The density of states near the Fermi level of BaZrTe6 (Amm2) should reach 0.39 states/eV per atom, within 0.01 states/eV per atom. The biaxial strain in the (001) plane needed for this is found from PBE+D3(BJ) calculations in VASP. Calculations are available only at the following settings: -3, -1.5, 0, +1.5 and +3 %.

A first run is made at +3 %. It gives 0.49 states/eV per atom.

A value that is too high at an extreme setting leaves one direction open. The search moves to 0 %, which gives 0.39 states/eV per atom.

The result meets the target of 0.39 states/eV per atom within the tolerance, so no further run is needed. The search took two runs.